## Tuning the lattice parameter a of Cs2InAuBr6 (Fm-3m): a search over pressure

The aim is to find the pressure at which the lattice parameter a of Cs2InAuBr6 (Fm-3m) reaches 11.100 Å, to within 0.010 Å. This is determined from calculations with PBE in Quantum ESPRESSO. Runs can be carried out at 0, 0.5, 1 and 2 GPa, and nowhere in between.

The first run, at 1 GPa, gives 11.043 Å. At this stage the result is too low. It is known that pressure usually shortens the lattice parameters, so the search moved to 0 GPa, which gave 11.174 Å.

A linear estimate from the last two runs puts the target at roughly 0.56 GPa. The closest setting available is 0.5 GPa, and it gives 11.106 Å. As this is within the tolerance around the target, the search ends.